**A target mean nearest-neighbour distance in crystals that contain iridium**

So we have 8 crystals that contain iridium to pick from. Target mean nearest-neighbour distance: 2.5686 Å, tolerance 0.0090 Å. Calculations are PBEsol in Quantum ESPRESSO 7.5, one crystal at a time.

We don't have to calculate the mean atomic mass. It's already known for every candidate:

| candidate | structure | mean atomic mass (u) |
|---|---|---|
| RhIrO4 | Pmn2_1 | 60 |
| PtIrSi2 | P2_1/m | 111 |
| Al4CuIr | P4/mmm | 61 |
| Ir3Ru7 | P3m1 | 128 |
| GaIr | CsCl type | 131 |
| Cu3Ir | P6_3/mmc | 96 |
| BaTiGaIr | F-43m | 112 |
| IrMoSi | half-Heusler | 105 |

We look at earlier results for crystals that contain iridium. Those with a higher mean atomic mass mostly show a larger mean nearest-neighbour distance. So we choose with that in mind. For Ir3Ru7, the mean nearest-neighbour distance is 2.6304 Å. That's our starting point. That's above the target. We go for a lower mean atomic mass: BaTiGaIr, with 112 u. Result: 2.9090 Å. That's the wrong way for BaTiGaIr, even though the rule of thumb said otherwise. So the mean atomic mass isn't everything. The search goes on. Being too high, the result calls for a lower mean atomic mass. Al4CuIr, with 61 u, gives 2.5322 Å. The value is too low, so we move to a higher mean atomic mass. We take Cu3Ir (96 u) and get 2.5631 Å. So this is the crystal we were looking for.